The aim of this numerical experiment is to find the strain along [001] under uniaxial stress at which the uniaxial stress of Zr2Hf3C5 (C2/m) reaches -5.8 GPa, within 0.6 GPa, using PET-OMat-S calculations in UPET 0.3.1. The setup permits computations at -1.6, -0.8, +0.8 and +1.6 %, and no further settings are included in the series.

Starting at +1.6 %, we obtain 6.0 GPa. As the current result is too high and more stretching needs more tensile stress, the search continues on the side this indicates, with -0.8 %. That run gives -2.9 GPa. Fitting a straight line to the last two results suggests a setting of about -1.58 %. The run at -1.6 %, which is closest to this estimate, gives -5.9 GPa. At -1.6 % the result of -5.9 GPa satisfies the target of -5.8 GPa, and no further runs are needed. In total, three runs were made.

All calculations made in the course of this search appear in the table below, in the order in which they were run.

<table>
<tr><th>strain (%)</th><th>uniaxial stress (GPa)</th></tr>
<tr><td>1.6</td><td>6.0</td></tr>
<tr><td>-0.8</td><td>-2.9</td></tr>
<tr><td>-1.6</td><td>-5.9</td></tr>
</table>